Solving for biaxial strain in the (001) plane: the volume per atom of Li3Ag3Sn2 (Pmm2)

At which biaxial strain in the (001) plane does the volume per atom of Li3Ag3Sn2 (Pmm2) reach 17.45 Å³, within 0.04 Å³? PBEsol calculations in VASP answer this. The set of possible settings consists of -2, -1, 0, +1 and +2 % and nothing in between.

We start at 0 % and obtain 17.36 Å³. We know that stretching a crystal usually gives it more volume. With the current value too low, this points to +1 %, which yields 17.55 Å³. The target 17.45 Å³ lies between the results for 0 % and +1 %, which are neighbouring settings, but neither result falls within the tolerance. The closest is 0 %, with 17.36 Å³. A straight line between the two results reaches the target at about +0.5 %.